The aim of this search is to find the biaxial strain in the (001) plane at which the band gap of GaAlAs2 (P-4m2) reaches 1.601 eV, within 0.010 eV. The question is answered with HSE06@PBE calculations in GPAW. Structural relaxation had been carried out with PBE before the properties were calculated. For this question, the available settings are -1, 0, +1 and +2 %. Runs at any setting in between cannot be made.

The initial run is made at 0 % and gives 1.577 eV. Because the result is too low and a single run cannot reveal the direction to take, a further calculation follows at -1 %. It gives 1.637 eV. The closest result is that of 0 %, with 1.577 eV. It belongs to one of the two neighbouring settings -1 % and 0 %, whose results enclose the target of 1.601 eV without either falling within the tolerance. A straight line between them reaches the target at about -0.4 %.